Among 9 crystals that contain molybdenum, a crystal with a Fermi velocity of 7.2 ×10⁵ m/s, to within 0.2 ×10⁵ m/s, was sought. Candidates were calculated one after another with PBEsol, using Quantum ESPRESSO 7.5. The atomic positions and cell shapes were taken from an earlier relaxation with PBE.

The mean atomic mass of each candidate was already known and is listed in the following table.

```
candidate  structure  mean atomic mass (u)
AlCuMo2       P4/mmm                  70.6
TiMoN2         P-3m1                  43.0
MoP          WC type                  63.5
TaMoN2          Pmm2                  76.2
NbMo            Cmmm                  94.4
ZrMoN2          R-3m                  53.8
VMoN2          P-6m2                  43.7
NbWMo           Fmm2                 124.2
RuMoN2          P3m1                  56.3
```

The choice of candidates was guided by earlier results for crystals that contain molybdenum, in which the Fermi velocity was mostly higher where the mean atomic mass was higher.

TiMoN2 was calculated first, and its Fermi velocity was found to be 3.6 ×10⁵ m/s. As the value fell short of the target, the next candidate was NbWMo, whose mean atomic mass was higher at 124.2 u. The result was 7.6 ×10⁵ m/s. To lower the result, a candidate with a lower mean atomic mass was selected, namely NbMo (94.4 u). It gave 7.5 ×10⁵ m/s. The value lay above the target, so the search moved to a lower mean atomic mass. For TaMoN2, with 76.2 u, the calculation gave 4.4 ×10⁵ m/s. The search ended without a match. The results so far, together with the rule that guided the search, placed the mean atomic mass of the wanted crystal between 76.2 u and 94.4 u, but none of the untried candidates had a mean atomic mass in that range. The closest result was that of NbMo, at 7.5 ×10⁵ m/s.